A screen of crystals that contain rubidium for a chosen effective electron mass

Among 13 crystals that contain rubidium, we look for one whose effective electron mass comes to 0.363 mₑ, with a tolerance of 0.030 mₑ. We compute the effective electron mass candidate by candidate, using mBJ in VASP 6.6.1. For the geometry, we rely on a prior relaxation with PBE. The following table shows the band gap of the candidates, which earlier calculations provide.

```
candidate           band gap (eV)
RbCd2AsS (I-4m2)             0.84
RbBiO2 (R-3m)                1.79
RbLiTa2O6 (R3m)              3.93
RbCd2BO3F2 (R32)             5.29
RbHf2AlS4O2 (Cmmm)           1.43
RbClO4 (F-43m)               8.96
RbHg2BO3F2 (R32)             3.02
RbLi6BiO6 (R-3m)             2.51
RbZn2BO3F2 (R32)             6.41
CsRbSr2Cl6 (Amm2)            7.26
RbHf2AlO6 (P4/mmm)           4.75
RbKMg4As2S2 (C222)           2.02
RbBe2BO3F2 (R32)             9.78
```

Earlier results for crystals that contain rubidium show that those with a larger band gap mostly have a larger effective electron mass. I use this to guide the choice.

1. The first candidate is RbBiO2, and its effective electron mass is 0.433 mₑ.
2. To bring the result down, we look for a crystal with a smaller band gap. RbCd2AsS, at 0.84 eV, gives 0.143 mₑ.
3. From a linear estimate based on the last two results, we expect the target near a band gap of 1.56 eV. The nearest remaining candidate is RbHf2AlS4O2, at 1.43 eV, which yields 0.351 mₑ.

That is close enough to 0.363 mₑ, and the search ends with this crystal.